This workflow searches for the thickness of a film with (11-20) faces that brings the minimum direct gap of CdPbTeSe (P3m1) to 1.77 eV (tolerance 0.04 eV). Each run is an LAK calculation in VASP. All structures were first relaxed with PBEsol and then used unchanged in the calculations. The permitted settings are fixed at 4.6, 6.9, 9.2 and 11.6 Å, and no other values can be requested.

We start at 6.9 Å, which gives 2.13 eV. Too high. A single run cannot indicate the direction of change, so we try 11.6 Å next, which gives 1.78 eV. As this falls within the tolerance, the search is complete after two runs.